Calculations with PBE in Quantum ESPRESSO were used to find the biaxial strain in the (110) plane at which the density of LaPd3Se4 (Pm-3n) is 7.06 g/cm³, within 0.01 g/cm³. The setting can only take the values -1.5, -0.75, 0, +0.75 and +1.5 %.

The initial calculation at 0 % gives 7.11 g/cm³.

The value so far is too high. Since stretching a crystal usually lowers its density, the next setting to try is +1.5 %, which gives 7.02 g/cm³.

Fitting a line through the last two results puts the target near +0.83 %. I ran the nearest setting, +0.75 %: 7.06 g/cm³.

That is within the tolerance of the target, so the search stops here after three runs.